**Screening crystals that contain zirconium for a given formation energy**

Which of these 11 crystals that contain zirconium has a formation energy of -1.339 eV/atom, within 0.100 eV/atom? To find out, we calculate the formation energy candidate by candidate, with r2SCAN in VASP.

The following table gives the mean nearest-neighbour distance for each candidate, as obtained in earlier calculations.

| candidate | structure | mean nearest-neighbour distance (Å) |
|---|---|---|
| ZrSnPb2O6 | P4mm | 2.1411 |
| ZrHf3Si4 | Pm | 2.5813 |
| MgZrAlIr | F-43m | 2.7799 |
| ZrHf2CN | R3m | 2.2349 |
| ZrSiO4 | F-43m | 1.6761 |
| Zr3RuN4 | P-6m2 | 2.2503 |
| ZrHfNb4C2N4 | C2/m | 2.2019 |
| CaZr2PbO6 | I-42m | 2.1858 |
| CaZrPb2O6 | P4mm | 2.1508 |
| ZrTa3C4 | Pm-3m | 2.2600 |
| ZrMoSi4 | Cmme | 2.5934 |

For crystals that contain zirconium, earlier results suggest a simple trend: the mean nearest-neighbour distance and the formation energy tend to rise together, so a larger mean nearest-neighbour distance mostly means a higher formation energy. We let this trend guide the search.

The calculation for ZrHf3Si4 comes first and gives -0.885 eV/atom. This is too high, so we turn to a crystal with a smaller mean nearest-neighbour distance: ZrTa3C4, whose mean nearest-neighbour distance is 2.2600 Å. It gives -0.814 eV/atom. The calculation for ZrTa3C4 moved away from the target. This shows that the mean nearest-neighbour distance is not the only thing that counts, and we continue. Since the value is too high, the next candidate should have a smaller mean nearest-neighbour distance. We take ZrSnPb2O6, with 2.1411 Å, which gives -2.186 eV/atom. A linear estimate gives a mean nearest-neighbour distance of about 2.2145 Å. Among the remaining candidates, ZrHfNb4C2N4 comes closest at 2.2019 Å. It gives -1.280 eV/atom. Since this falls within the tolerance, this crystal is the answer, found after four runs.